# Exercise: screening crystals that contain magnesium for a chosen formation energy

The task is to find, among 10 crystals that contain magnesium, a crystal whose formation energy is −0.910 eV/atom within 0.060 eV/atom. I run PBEsol+D3 in SIESTA 5.4.2 for one candidate after another. Below is the mean atomic mass of all candidates, known before the search.

```
candidate     structure  mean atomic mass (u)
MgGaInSe4           R3m                  75.0
Mg4TeS3            P3m1                  40.1
MgHgTeSe           Pmm2                 107.9
BaLi2MgAs2O8        P-3                  32.4
BaLi2MgAsPO8         P3                  29.2
Mg5Te4Se            I-4                  71.1
Mg2Zn3CdO6         P3m1                  37.8
MgCdSe2           I-42d                  73.7
MgSnO2             P4mm                  43.8
MgGa2GeN4          Pmm2                  36.6
```

Earlier results for crystals that contain magnesium show that those with a higher mean atomic mass mostly have a higher formation energy. I use this to choose the next candidate.

The first candidate is BaLi2MgAs2O8, and its formation energy comes out as −2.142 eV/atom.

This is too low, so I take a crystal with a higher mean atomic mass next: MgGaInSe4, whose mean atomic mass is 75.0 u. It gives −0.688 eV/atom.

From a linear estimate through the last two results, I expect the target near a mean atomic mass of 68.5 u. The closest remaining candidate is Mg5Te4Se, at 71.1 u. It yields −0.878 eV/atom.

It matches the target of −0.910 eV/atom within the tolerance, so this is the crystal I was looking for.